We want the biaxial strain in the (110) plane at which ZrSiS (P4/nmm) has a maximum zone-centre phonon frequency without LO shift of 402 cm⁻¹, to within 4 cm⁻¹. The runs use PET-OMat-S+D3(BJ) in UPET. The available settings are -3, -2, -1 and 0 %. There are no runs at any other setting.

First run, at 0 %: 352 cm⁻¹. We started at one end of the settings and landed too low. So the search continues on the only side left, with -1 %, giving 373 cm⁻¹.

A straight line through the last two runs reaches the target at about -2.4 %. The nearest available setting is -2 %, which gives 403 cm⁻¹. This lies within the tolerance of the target, and the search is done.